The aim of this series is to determine at which share of Mo replaced by Fe the gap between filled and empty levels of Mo2TeSeS2 (sheet) reaches 0.039 eV, within 0.070 eV. Calculations with PBE in SIESTA are used to answer this. The geometries were not relaxed in the present calculations. They had been relaxed earlier with PBEsol. Only the settings 0, 8.33, 12.5 and 25 % are open to calculation in the present work.

The initial run was made at 12.5 % and produced 0.237 eV. The result lies above the target. Since one run alone does not indicate the direction of change, a further calculation was performed at 8.33 %. It gave 0.245 eV.

The last step went in the wrong direction, so the next run was made on the other side, at 25 %. It gave 0.000 eV. The result is within the tolerance, so no further runs are required. An interpolation between the runs indicates that a value of exactly 0.039 eV corresponds to roughly 22.94 %.